At which biaxial strain in the (001) plane does the Fermi velocity of AlCo3 (Cu3Au type) reach 3.26 ×10⁵ m/s, within 0.03 ×10⁵ m/s? We answer this with SCAN calculations in GPAW. Only the settings -1.5, 0, +1.5 and +3 % are available for runs.

A first run at 0 % gives 3.17 ×10⁵ m/s.

Too low. To learn which way to move, we run a second time at -1.5 % and get 3.15 ×10⁵ m/s.

Wrong direction. Going to the other side, at +1.5 %, gives 3.24 ×10⁵ m/s.

That is close enough to the target of 3.26 ×10⁵ m/s, and we are done after three runs.